Screening indium-doped crystals for a given value of change in volume per atom

One candidate at a time, LDA calculations in Quantum ESPRESSO 7.5 give the change in volume per atom of 11 indium-doped crystals, with the aim of reaching 0.508 % within 0.100 %. The following table lists the distance to the site's neighbours of each candidate, taken from earlier calculations.

```
candidate  crystal structure                      defect  mean distance to neighbours (Å)
NiSe               NiAs type  In-doped, cell of 32 atoms                           2.6450
Ca2Au2Pb              P4/mbm  In-doped, cell of 30 atoms                           3.3819
CdHg2Te3                C222  In-doped, cell of 24 atoms                           2.8270
SnSiO4                  Cmmm  In-doped, cell of 24 atoms                           2.0795
Si3N4                  I-43d  In-doped, cell of 28 atoms                           2.0456
CdS                rock salt  In-doped, cell of 32 atoms                           2.6443
Nb3Ga3N8                 P-6  In-doped, cell of 28 atoms                           2.0904
AlCuPt2               P4/mmm  In-doped, cell of 32 atoms                           2.7270
AlNi               CsCl type  In-doped, cell of 32 atoms                           2.5459
MgGa2O4               spinel  In-doped, cell of 28 atoms                           2.0718
Ga5As4P                  I-4  In-doped, cell of 30 atoms                           2.5669
```

Since earlier results for indium-doped crystals show that those with a larger distance to the site's neighbours mostly have a smaller change in volume per atom, the distance to the site's neighbours of each candidate offered a guide to where its change in volume per atom would lie. Starting with In-doped AlCuPt2, the calculation gives 1.452 %. This is above the target, and In-doped CdHg2Te3 is chosen next for its larger distance to the site's neighbours of 2.8270 Å. It yields 1.139 %. The result lies above the target. The next candidate therefore has a larger distance to the site's neighbours: In-doped Ca2Au2Pb, at 3.3819 Å, which gives -0.457 %. The search stops without a match. Based on the values obtained so far, a suitable crystal would need a distance to the site's neighbours from 2.8270 Å to 3.3819 Å, and no remaining candidate has one in that range. Of the crystals computed, In-doped CdHg2Te3 came nearest, with 1.139 %.